The question in this part is which of 11 sheets that contain tin has an electron affinity of 1.557 eV, within 0.090 eV, where the electron affinity is calculated for one candidate at a time with r2SCAN+D3(BJ) in the unnamed plane-wave code.

The band gap of each candidate is already known from earlier calculations and is listed in the table below.

| candidate | form | band gap (eV) |
|---|---|---|
| Zr2TiSnN4Cl4 | 2 layers | 1.8 |
| PtSn2Se2S4 | 2 layers | 1.4 |
| Sn3Se4S2 | 2 layers | 1.3 |
| FeSn2C6N6 | 2 layers | 4.0 |
| ZrHfSn2S8 | single layer | 1.7 |
| ZnSn2O3 | 2 layers | 1.9 |
| Ga2SnI6 | 2 layers | 2.4 |
| SnS2 | 2 layers | 1.9 |
| Hf3SnSe2S6 | single layer | 0.3 |
| MgSn2O3 | 2 layers | 0.6 |
| Sn3TeSe8 | 2 layers | 0.3 |

Previous results for sheets that contain tin reveal a tendency for a larger band gap to accompany a smaller electron affinity, and the candidates were chosen with this in mind.

The first calculation was done for MgSn2O3, and the result is 3.645 eV.

As this is too high, a crystal with a larger band gap was needed, so Ga2SnI6 (band gap of 2.4 eV) came next and gave 3.565 eV.

Because the last result is too high, FeSn2C6N6 was taken next, as its band gap of 4.0 eV is larger, and the calculation gives 1.536 eV.

Since this result lies within the tolerance, this crystal is the one being looked for, and the search was complete after three runs.